How the biaxial strain in the (10-10) plane controls the Fermi velocity of ScB2 (P6/mmm)

We want to know the biaxial strain in the (10-10) plane for which the Fermi velocity of ScB2 (P6/mmm) comes to 6.010 ×10⁵ m/s within 0.009 ×10⁵ m/s. Calculations with PBEsol, carried out in GPAW, will tell us. For this task, the runs have been set up at -1.6, -0.8, 0, +0.8 and +1.6 % and at no other settings.

At 0 %, where we start, the calculation gives 6.069 ×10⁵ m/s. This is too high, and from a single run we cannot tell which way to go, so we make a second run at +1.6 %. It gives 5.983 ×10⁵ m/s. A straight line through the last two runs reaches the target at about +1.10 %. The nearest available setting is +0.8 %, and it gives 6.028 ×10⁵ m/s. The search ends without a match. The neighbouring settings +0.8 % and +1.6 % give results on either side of the target of 6.010 ×10⁵ m/s, but neither falls within the tolerance. The closer of the two is +0.8 %, with 6.028 ×10⁵ m/s, and a straight line between the two results would reach the target at about +1.12 %.